# Screening crystals that contain selenium for a target minimum direct gap

The task is to find, among 12 crystals that contain selenium, one with a minimum direct gap of 1.0 eV to within 0.1 eV. I run rev-vdW-DF2 in CP2K for one candidate after another. Earlier calculations provide the formation energy for all candidates, as follows.

```
candidate	structure	formation energy (eV/atom)
Cd3TeSeS	Imm2	-0.52
HfPtSe2S2	P2/m	-0.98
Sn2Se3S	P3m1	-0.33
SiSeS	P3m1	-0.48
GeSnTeSe	R3m	-0.33
W2MoSe3S3	Cm	-0.80
BaSe3	P4/mbm	-1.06
Sn4Se7S	P3m1	-0.32
BaYSe2F	P4/mmm	-2.62
WMoSe2S2	Pm	-0.81
W2Mo2Te5Se3	P3m1	-0.22
Zn3Cd2SeS4	R3m	-0.78
```

For crystals that contain selenium, earlier results link a higher formation energy to a lower value of minimum direct gap in most cases. I pick candidates with this in mind. My first run is for Sn2Se3S, and the result is 0.5 eV. Below the target. A crystal with a lower formation energy comes next, HfPtSe2S2 with −0.98 eV/atom, giving 0.7 eV. That is too low, so I take a crystal with a lower formation energy next: BaSe3, whose formation energy is −1.06 eV/atom. It gives 1.0 eV. With this crystal the search is complete after three runs.